## Finding a given shear modulus among crystals that contain carbon

Task: find which of 12 crystals that contain carbon has a shear modulus of 239.22 GPa, within 8.00 GPa. Shear modulus calculated one candidate at a time with PBEsol in the unnamed plane-wave code. Volume per atom for each candidate, from earlier calculations:

```
candidate	structure	volume per atom (Å³)
TiNbC2	I4_1/amd	10.479
MgZn3C4N8	R-3m	10.570
HfTa3C4	Pm-3m	11.198
TaW2CN2	Amm2	10.348
TaNb4C2N3	P-6m2	10.897
GeC	wurtzite	11.879
Ta2Al3C4	P6_3/mmc	11.054
Cs2PdC2	P-3m1	28.284
WSi3C4	P3m1	10.925
TaAlCN	P3m1	12.405
Si3Ge4SnC8	Fmm2	11.711
Hf3TaC4	Pm-3m	11.840
```

Previous results for crystals that contain carbon: larger volume per atom, mostly lower shear modulus. Used to order the candidates.

Began with Cs2PdC2, which gives 13.09 GPa.

To bring the result up, TaAlCN is calculated next, with a smaller volume per atom of 12.405 Å³. It gives 79.89 GPa.

Below target, so smaller volume per atom next: TaW2CN2, volume per atom 10.348 Å³, gives 235.54 GPa.

That meets the target of 239.22 GPa, so this crystal is the one looked for. Stopped after three runs.